### Search of crystals of three elements for a target band gap

The search covers 12 crystals of three elements. Target: a band gap of 5.683 eV, tolerance 0.200 eV. Each candidate is calculated separately with mBJ in VASP. Structural relaxation was done separately, with HSE06, prior to these calculations.

The candidates and their known mean atomic mass values are as follows.

| candidate | structure | mean atomic mass (u) |
|---|---|---|
| ZnCN2 | I-42d | 26.35 |
| B4As3P | Cm | 37.37 |
| MgWN2 | P6_3/mmc | 59.04 |
| GeSnO3 | cubic perovskite | 47.87 |
| Ba2SnO4 | I4/mmm | 65.34 |
| CaHF | P4/nmm | 20.03 |
| BaPb3O4 | I4mm | 102.87 |
| SiGeO4 | I-4 | 27.45 |
| ZrSiO4 | F-43m | 30.55 |
| LuNbO4 | I4_1/a | 55.31 |
| Li2CO3 | P6_3/mmc | 12.31 |
| BaSr3O4 | Pm-3m | 58.02 |

Guide for crystals of three elements: a higher mean atomic mass mostly means a smaller band gap, according to earlier results.

1. First run: GeSnO3, giving 2.837 eV.
2. The last value is too low. Moving to a lower mean atomic mass, the next candidate is Li2CO3, with 12.31 u. It gives 6.836 eV.
3. A straight line through the last two results places the target at a mean atomic mass of about 22.56 u. Of the remaining candidates, CaHF is nearest, at 20.03 u, and gives 5.717 eV.

This crystal satisfies the requirement, so no further candidates are checked. Total: three runs.